## Pressure as a control on the maximum zone-centre phonon frequency without LO shift of YSc2N3 (Immm)

Using PBE in Quantum ESPRESSO 7.5, we look for the pressure that brings the maximum zone-centre phonon frequency without LO shift of YSc2N3 (Immm) to 549.90 cm⁻¹, allowing a tolerance of 1.00 cm⁻¹. It should be kept in mind that the calculations were restricted to 0, 2, 4, 6 and 8 GPa.

A first calculation at 2 GPa gives a value of 542.62 cm⁻¹. The value is too low, but with only one point the direction is unclear. A run at 6 GPa gives 556.25 cm⁻¹. From a linear estimate based on the last two runs, the target should lie near 4.1 GPa. A run at the nearest available setting, 4 GPa, gives 549.56 cm⁻¹. With the result now inside the tolerance, the search ends. It required three runs in all.